**Formation energy as a criterion for choosing among crystals that contain barium**

The aim is to identify, among 10 crystals that contain barium, a crystal with a formation energy within 0.1000 eV/atom of -2.7208 eV/atom. The formation energy is obtained with r2SCAN in VASP for a single candidate at a time.

Previous calculations have established the mean nearest-neighbour distance of all candidates. The values are collected in the table that follows.

| candidate | structure | mean nearest-neighbour distance (Å) |
|---|---|---|
| BaNaHfBiO6 | P4_2/mmc | 2.23 |
| BaSr2Sn3O9 | P4/mmm | 2.21 |
| BaSrPt10 | P6/mmm | 2.77 |
| KBaZrNbO6 | F-43m | 2.19 |
| BaSrO2 | P4/mmm | 2.70 |
| Ba3Zr2SnO9 | Cmmm | 2.25 |
| BaHfSO2 | P4/mmm | 2.37 |
| BaAlPb | P-6m2 | 3.08 |
| Ba2VInO6 | Fm-3m | 2.12 |
| Ba2Sr2Si5Sn3 | Cm | 2.78 |

Within crystals that contain barium, earlier calculations show that a higher formation energy mostly accompanies a larger mean nearest-neighbour distance. Candidates are chosen with this in mind.

1. Starting with BaAlPb, one obtains a formation energy of -0.4608 eV/atom.
2. The value lies above the target. The search therefore turns to BaHfSO2, whose mean nearest-neighbour distance of 2.37 Å is smaller, and obtains -3.0521 eV/atom.
3. As the result falls short of the target, the next candidate should have a larger mean nearest-neighbour distance. BaSrO2, with 2.70 Å, gives -2.8117 eV/atom.

Its value lies within the tolerance, and this crystal is accordingly the one that was sought. The search required three runs.